Screening crystals of space group I4/mmm for a target effective electron mass

This search looks for a crystal with an effective electron mass of 0.34 mₑ, within 0.01 mₑ, among 8 crystals of space group I4/mmm. Each candidate is calculated separately with LDA as implemented in VASP. Before these calculations, all structures were relaxed with PBE.

Values of band gap for the candidates, as obtained in earlier calculations, are collected below.

| candidate | band gap (eV) |
|---|---|
| Na4MgTe2Cl2 | 0.582 |
| Mg4CBr4 | 0.815 |
| Ba2SrCaZr4O12 | 3.093 |
| Sr4ZrHfTi2O12 | 2.249 |
| GeO2 | 2.542 |
| K3Cd2Cl7 | 2.208 |
| SiO2 | 5.240 |
| BaSr2Hf4PbO12 | 3.323 |

For crystals of space group I4/mmm, earlier results indicate that the effective electron mass is mostly larger where the band gap is larger. This trend is used to select the next candidate. Starting with BaSr2Hf4PbO12, the calculated effective electron mass is 0.79 mₑ. As the result lies above the target, Na4MgTe2Cl2 is chosen next for its smaller band gap of 0.582 eV. It yields 0.33 mₑ. The calculation for Na4MgTe2Cl2 yields 0.33 mₑ and thereby meets the target, after two runs.